Target: a formation energy of -1.4028 eV/atom, within 0.0800 eV/atom, from a pool of 11 crystals of space group R-3m that contain tellurium. Each run covers one candidate, using r2SCAN in VASP. Known values of the mean nearest-neighbour distance, taken from earlier calculations, are given for all candidates in the table.

| candidate | mean nearest-neighbour distance (Å) |
|---|---|
| LaTlTe2 | 3.31 |
| Ag4TeS | 2.69 |
| GeSnTe2 | 3.05 |
| Mg2TeSe | 2.82 |
| Ca2TeSe | 3.05 |
| In2TeSe | 3.00 |
| In2TeN | 2.63 |
| Ge4TeS3 | 2.75 |
| Sr2TeSe | 3.21 |
| AgSbTe2 | 3.03 |
| LaCuTe2 | 3.03 |

For crystals of space group R-3m that contain tellurium, earlier results mostly pair a larger mean nearest-neighbour distance with a lower formation energy. Candidates are picked with this in mind.

A first run on Ge4TeS3 yields -0.0818 eV/atom.

Above target, so we choose a larger mean nearest-neighbour distance. GeSnTe2 (3.05 Å) gives -0.1279 eV/atom.

The value lies above the target. Next is LaTlTe2, whose mean nearest-neighbour distance of 3.31 Å is larger, and it gives -1.3597 eV/atom.

That matches the target of -1.4028 eV/atom, and the search among crystals stops here.